# Ti2NbN3 (P-3m1): strain along [0001] under uniaxial stress required for a target volume per atom

The aim is the strain along [0001] under uniaxial stress that brings the volume per atom of Ti2NbN3 (P-3m1) to 10.05 Å³, within 0.01 Å³. Calculations with PBE in VASP 6.6.1 answer this. Computations were restricted to -1.5, -0.75, 0, +0.75 and +1.5 %.

A first run at 0 % gives 10.00 Å³.

The value so far is too low. Since stretching a crystal usually gives it more volume, the next setting is +0.75 %, which gives 10.03 Å³.

A straight line through the last two runs reaches the target at about +1.25 %. The nearest available setting, +1.5 %, gives 10.05 Å³.

The target of 10.05 Å³ is thus met within tolerance, after three runs.